### Matching a target maximum zone-centre phonon frequency without LO shift within a set of crystals of space group P4/mmm

Which of 10 crystals of space group P4/mmm has a maximum zone-centre phonon frequency without LO shift of 845.6 cm⁻¹, within 20.0 cm⁻¹? We calculate the maximum zone-centre phonon frequency without LO shift with MACE-MPA-0 in MACE, one candidate at a time. The mean atomic mass is already known for each candidate. The table lists it.

| candidate | mean atomic mass (u) |
|---|---|
| K2NbSbO6 | 39 |
| Zn3Ni2Cu | 63 |
| LuTiAl2O6 | 37 |
| TaVW2 | 150 |
| AlFeCo2 | 50 |
| FeAg | 82 |
| CaCuSe2 | 65 |
| Ba2LaVCu2O8 | 51 |
| BaCaCu2Se4 | 78 |
| CoRu7 | 96 |

For crystals of space group P4/mmm, a higher mean atomic mass mostly means a lower maximum zone-centre phonon frequency without LO shift. We use this to choose the next candidate.

We start with K2NbSbO6. The result is 744.8 cm⁻¹. Below the target. Next candidate: LuTiAl2O6, with a lower mean atomic mass of 37 u. Result: 842.1 cm⁻¹. This is the crystal we wanted. It took two runs.